Solution: the biaxial strain in the (001) plane needed for a given density of HfNiSn (half-Heusler)

The task is to find the biaxial strain in the (001) plane at which HfNiSn (half-Heusler) has a density of 10.2 g/cm³, to within 0.1 g/cm³. The density is calculated with PBEsol in VASP. Runs are possible at 0, +1.2, +2.4 and +3.6 % and at no other setting.

The search begins with a run at 0 %, which gives 10.8 g/cm³. The value so far is too high. Since stretching a crystal usually lowers its density, the next setting to try is +1.2 %, which gives 10.6 g/cm³. The linear estimate from the last two runs is about +3.6 %. The closest setting we can use is +3.6 %, and there the result is 10.2 g/cm³. That result is close enough to 10.2 g/cm³, and the search stops after three runs.

For reference, all runs from this solution are collected here in the order they were carried out.

```
strain (%)  density (g/cm³)
0                      10.8
1.2                    10.6
3.6                    10.2
```